Using PW91 in PySCF, we calculate the effective electron mass of one candidate at a time, looking among 11 crystals of three elements for one that gives 0.343 mₑ within 0.010 mₑ. Before these calculations, the crystal structures had been relaxed with a different method, PBEsol. Here is the minimum direct gap for each candidate, as found in earlier calculations.

```
candidate                  minimum direct gap (eV)
Zn3CdS4 (P3m1)                               1.614
SiSnC2 (P3m1)                                2.296
CdZnS2 (P3m1)                                1.406
Si3PbC4 (P3m1)                               1.699
Al2SbAs (P3m1)                               0.341
Si5SnC6 (P3m1)                               2.563
ZnCdTe2 (P3m1)                               0.759
Zn2SeS (P3m1)                                1.450
YGaP2 (P3m1)                                 1.136
SrTiO3 (cubic perovskite)                    2.206
HfGeO4 (Cmmm)                                1.599
```

Earlier results for crystals of three elements show that those with a larger minimum direct gap mostly have a larger effective electron mass. We can use this to guide our choice.

Starting with SiSnC2, we get an effective electron mass of 0.405 mₑ.

The result is above the target. Following the rule of thumb, we move to a smaller minimum direct gap and choose SrTiO3 (2.206 eV), which gives 0.544 mₑ.

The result for SrTiO3 moved away from the target, against the rule of thumb. So the minimum direct gap is not all that counts, and we go on with the search. We are above the target, so we go to CdZnS2, whose minimum direct gap of 1.406 eV is smaller. This gives 0.149 mₑ.

A linear estimate from the last two results suggests a minimum direct gap of about 1.799 eV. Among the crystals still left, Si3PbC4 is nearest, at 1.699 eV. Its result is 0.340 mₑ.

This is within the tolerance of the target, so this crystal is the one we were looking for.